# Searching mercury-doped crystals for a target change in volume per atom

Among 13 mercury-doped crystals, one with a change in volume per atom of -1.105 % is sought. The tolerance is 0.060 %. Candidates are calculated one after the other with PBE+D3(BJ) in GPAW. Each candidate already has a calculated distance to the site's neighbours. The values are as follows.

```
candidate    crystal structure                                                                defect  mean distance to neighbours (Å)
Ga3InSe4                P2_1/m                                            Hg-doped, cell of 32 atoms                             2.64
Ga4TeSe3                  P3m1                                            Hg-doped, cell of 32 atoms                             2.77
Ga2Tl2TeSe3               P3m1                                            Hg-doped, cell of 32 atoms                             2.68
Ga4Se3S                   P3m1                                            Hg-doped, cell of 48 atoms                             2.58
GaIn3TeSe3                P3m1                                            Hg-doped, cell of 32 atoms                             2.83
Ga2In2SeS3                P3m1  Hg-doped, +1.5% biaxial strain in the (0001) plane, cell of 32 atoms                             2.71
InSe                       R3m                                            Hg-doped, cell of 28 atoms                             2.73
Ga2SeS                   P-6m2                                            Hg-doped, cell of 32 atoms                             2.63
AlGa5As6                  P3m1                                            Hg-doped, cell of 36 atoms                             2.60
Ga4SeS3                     Cm                                            Hg-doped, cell of 32 atoms                             2.61
GaInTe2                  P-6m2                                            Hg-doped, cell of 32 atoms                             2.82
GaSe                     P-6m2    Hg-doped, +1% biaxial strain in the (0001) plane, cell of 32 atoms                             2.63
Ga2TeSe                  P-6m2                                            Hg-doped, cell of 32 atoms                             2.75
```

Earlier results cover mercury-doped crystals. In them, a smaller change in volume per atom usually accompanies a larger distance to the site's neighbours. That trend guides which candidate comes next.

The search starts with Hg-doped Ga2SeS. The result is 0.181 %. That is too high. The next candidate has a larger distance to the site's neighbours. It is Hg-doped Ga4TeSe3, with a distance to the site's neighbours of 2.77 Å. It gives 0.099 %. The result is above the target. So a crystal with a larger distance to the site's neighbours comes next: Hg-doped GaIn3TeSe3, at 2.83 Å. It yields -1.086 %. That is the crystal looked for. No further candidates are needed.